**Target density among crystals of two elements**

Task: find which of 12 crystals of two elements has a density of 10.4 g/cm³, within 0.4 g/cm³. The density is calculated for one candidate at a time with PET-OMat-S in UPET.

Each candidate is listed with its known mean atomic mass:

```
candidate   structure  mean atomic mass (u)
Ta2Si          I4/mcm                129.99
BaAu2          P6/mmm                177.09
RuGe        CsCl type                 86.85
Sr3Ca      Cu3Au type                 75.73
Ni3Cu            R-3m                 59.91
LaAg        CsCl type                123.39
Co7Ni            Pmm2                 58.90
CoP         rock salt                 44.95
Ge3C            P-3m1                 57.48
HgO         CsCl type                108.29
Si2Ge3            R3m                 54.81
CoNi             R-3m                 58.81
```

In earlier results on crystals of two elements, mean atomic masses and densities mostly rise together, a higher mean atomic mass going with a higher density. The search relies on this.

Run 1: Ta2Si, giving 13.3 g/cm³. To lower the result, RuGe is tried, with a lower mean atomic mass of 86.85 u. It gives 10.3 g/cm³. The search stops here, since this crystal matches 10.4 g/cm³.